This entry searches 11 crystals of space group P-3m1 that contain palladium for a longitudinal speed of sound of 4.263 km/s, within 0.070 km/s. Each candidate is calculated in turn with PBEsol in VASP 6.6.1.

Earlier calculations provide these values of the volume per atom:

```
candidate  volume per atom (Å³)
InAuPd2                  16.705
Na2PdC2                  17.944
NiPd                     12.732
PdPtSe2                  18.142
PdRu                     13.929
CuPdSb2                  19.615
Cd3Pd2                   19.241
Ni2Pd                    11.995
AgPdSn2                  20.994
NiPdSn2                  18.224
Pd3Si2                   14.793
```

Among crystals of space group P-3m1 that contain palladium, those with a larger volume per atom mostly have a lower longitudinal speed of sound. The search uses this as a guide.

1. Pd3Si2 is calculated first. It gives 5.065 km/s.
2. The result is above the target. The next candidate should have a larger volume per atom. PdPtSe2, at 18.142 Å³, gives 3.782 km/s.
3. The last two points, joined by a straight line, reach the target near a volume per atom of 16.886 Å³. InAuPd2 is the nearest candidate left (16.705 Å³). It gives 3.808 km/s.

Search closed without a match after three runs. The results so far and the search rule put the wanted volume per atom between 14.793 Å³ and 16.705 Å³. No untried candidate has a volume per atom in that interval. The closest result was that of InAuPd2, at 3.808 km/s.